Selecting from films that contain fluorine by electron affinity

With PBEsol+D3(BJ) in SIESTA 5.4.2, the electron affinity of 8 films that contain fluorine is calculated in turn to find one within 0.200 eV of 2.876 eV. Earlier calculations give the mean nearest-neighbour distance of each candidate:

<table>
<tr><th>candidate</th><th>crystal structure</th><th>film</th><th>mean nearest-neighbour distance (Å)</th></tr>
<tr><td>SrF2(111)</td><td>fluorite</td><td>6.7 Å</td><td>2.4572</td></tr>
<tr><td>RbLaF4(11-20)</td><td>R-3m</td><td>8.3 Å</td><td>2.3803</td></tr>
<tr><td>RbAgF2(001)</td><td>–</td><td>11 Å, Ag at the surface</td><td>2.4767</td></tr>
<tr><td>KSbF6(001)</td><td>Fm-3m</td><td>9.0 Å</td><td>2.0053</td></tr>
<tr><td>LaOF(0001)</td><td>R-3m</td><td>13.4 Å</td><td>2.4322</td></tr>
<tr><td>ZnHgF4(100)</td><td>Cmmm</td><td>14.0 Å</td><td>2.0717</td></tr>
<tr><td>LuOF(0001)</td><td>R-3m</td><td>12.4 Å</td><td>2.2450</td></tr>
<tr><td>LaAgF4(11-20)</td><td>R-3m</td><td>4.1 Å</td><td>2.2123</td></tr>
</table>

Earlier results for films that contain fluorine show that those with a larger mean nearest-neighbour distance mostly have lower values of electron affinity. This guides the choice.

1. The search starts with LaOF(0001): 1.537 eV.
2. The value is too low, so RbLaF4(11-20) is tried next for its smaller mean nearest-neighbour distance of 2.3803 Å. It gives 0.650 eV.
3. Against the rule of thumb, RbLaF4(11-20) moved the result away from the target. The mean nearest-neighbour distance alone does not decide, and the search continues. Since the value was too low, LaAgF4(11-20) was calculated next, as its mean nearest-neighbour distance of 2.2123 Å was smaller. The result was 2.954 eV.

That meets the target of 2.876 eV, and the search stops after three runs.